This entry determines, by vdW-DF-C09 calculations in SIESTA, the pressure at which V3MoO8 (Cm) attains a lattice parameter a of 12.2261 Å within 0.0100 Å. For this question I am restricted to runs at 0, 3, 6, 9 and 12 GPa.

A first calculation at 0 GPa yields 12.3418 Å. With the value too high at this point, I use the fact that pressure usually shortens the lattice parameters. Accordingly I run 3 GPa next, which gives 12.2881 Å. On a straight line through the last two runs the target lies at about 6.5 GPa, so I go to 6 GPa, the nearest setting on offer. It gives 12.2310 Å. This result lies close enough to 12.2261 Å, and the search ends after three runs.